I looked for a crystal among 12 crystals that contain tellurium with a band gap of 2.12 eV within 0.09 eV, calculating one candidate at a time with HSE06@PBE in GPAW. Structure relaxation was done earlier, with PBEsol.

Below is the mean atomic mass of each candidate, which is already known.

| candidate | structure | mean atomic mass (u) |
|---|---|---|
| Zn2CdTe3 | P6_3mc | 104.3 |
| NaPTeSe | R3m | 65.1 |
| Rb5AgTe3 | P-62m | 102.0 |
| Mg5Cd3Te8 | P222 | 92.5 |
| K4TeSe | R-3m | 60.5 |
| ZnBeCdTe3 | P3m1 | 94.9 |
| ZrTeO5 | Amm2 | 42.7 |
| Li2GePbTe4 | I-4 | 100.5 |
| KNaTe | Pnma | 63.2 |
| ZnCd3HgTe5 | Cm | 124.1 |
| Ge2SnTe3 | Cm | 107.8 |
| Pb3TeSe2 | P2_1/m | 151.2 |

Among crystals that contain tellurium, a higher mean atomic mass has mostly gone with a smaller band gap in earlier results. That guided the choice here.

I started with KNaTe. Its band gap comes out as 2.85 eV.

Above the target. ZnBeCdTe3 has a higher mean atomic mass, 94.9 u, and gives 2.07 eV.

So this crystal is the one that was wanted, and no further candidates need to be checked.